One candidate at a time, PBEsol calculations in VASP 6.6.1 give the Grüneisen parameter of 9 crystals of space group Pnnm, until one reaches 1.515 within 0.010. The following table lists the formation energy for each candidate, taken from earlier calculations.

```
candidate  formation energy (eV/atom)
CdCl2                         −1.0943
RuP2                          −0.6956
CaBr2                         −2.1791
FeS2                          −0.7084
FeP2                          −0.6849
FeTe2                         −0.2664
OsP2                          −0.5948
FeAs2                         −0.3520
FeSe2                         −0.4676
```

Among crystals of space group Pnnm, a higher formation energy mostly goes with a larger Grüneisen parameter, according to earlier results. This guides the choice of candidates. First calculated is CaBr2. Its Grüneisen parameter comes out as 1.139. Too low. The next candidate, FeS2, has a higher formation energy of −0.7084 eV/atom and gives 1.457. The linear estimate from the last two results is a formation energy of about −0.4402 eV/atom. The closest remaining candidate is FeSe2, with −0.4676 eV/atom. It gives 1.513. This crystal is the one that was looked for, and the search ends after three runs.